Task: among 8 crystals of space group R-3m, identify one whose maximum zone-centre phonon frequency without LO shift is 611.33 cm⁻¹ to within 20.00 cm⁻¹. The maximum zone-centre phonon frequency without LO shift is obtained with rev-vdW-DF2 calculations in CP2K 2026.2, one crystal at a time. The candidates are listed below with their mean atomic mass, which is known beforehand.

| candidate | mean atomic mass (u) |
|---|---|
| Bi2Se3 | 131 |
| ScAlN2 | 25 |
| NbSe2 | 84 |
| LaCuO2 | 59 |
| LuAgO2 | 79 |
| Sc2Te2Se | 85 |
| Bi2Te3 | 160 |
| Bi2S3 | 103 |

Among crystals of space group R-3m, a higher mean atomic mass has mostly gone with a lower maximum zone-centre phonon frequency without LO shift in earlier results, and we use this to choose.

The calculation for Sc2Te2Se, taken first, gives 255.89 cm⁻¹.

The value is too low. Moving to a lower mean atomic mass, ScAlN2 (25 u) gives 682.51 cm⁻¹.

The value is too high. Moving to a higher mean atomic mass, LaCuO2 (59 u) gives 626.99 cm⁻¹.

This crystal therefore meets the requirement, which ends the search.